Searching among crystals of space group R3m for a prescribed degree of spin polarisation near the Fermi level

Which of 9 crystals of space group R3m has a degree of spin polarisation near the Fermi level of 49.81 %, within 2.00 %? Calculations with AM05 in SIESTA 5.4.2 answer this, one candidate at a time. Before these calculations were made, the structures had been relaxed with a different method, PBE. The candidates are listed below together with their mean atomic mass, which is known already.

```
candidate    mean atomic mass (u)
CrMoCN                         43
K2MoBr3Cl3                     58
MnBiO3                         62
CrRuCN                         45
VCrCN                          32
CrWCN                          65
Na2MoBr3Cl3                    54
Al2CoCu                        44
Cs2MoBr3Cl3                    79
```

Among crystals of space group R3m, a higher mean atomic mass has mostly gone together with a higher degree of spin polarisation near the Fermi level in earlier results. The search makes use of this tendency. We begin with CrMoCN, for which the calculation gives 10.72 %. Since the result falls short of the target, we turn to a higher mean atomic mass and take K2MoBr3Cl3, with 58 u, which gives 100.00 %. On a linear estimate from the last two results, the target corresponds to a mean atomic mass of roughly 50 u. The closest remaining candidate is Na2MoBr3Cl3, at 54 u, which yields 100.00 %. Being too high, this points towards a lower mean atomic mass. The candidate Al2CoCu, with a mean atomic mass of 44 u, gives 48.10 %. This is the crystal that was sought, and the search ends here.